Finding the isotropic strain that gives WSe2 (P6_3/mmc) the wanted shortest interatomic distance

The question is at which isotropic strain the shortest interatomic distance of WSe2 (P6_3/mmc) reaches 2.491 Å, within 0.001 Å. I answered it with PBEsol calculations in the unnamed plane-wave code. The calculations can only be done at -3, -2.4, -1.8, -1.2, -0.6 and 0 %. Any answer has to come from that set.

First run: 0 %, giving 2.511 Å. As the value is too high and stretching the lattice lengthens the bonds, the search shifts to -1.8 %. That run gave 2.496 Å. A straight line through the last two runs hits the target at about -2.40 %. The nearest setting available is -2.4 %, which gives 2.491 Å. This one is inside the tolerance, which ends the search.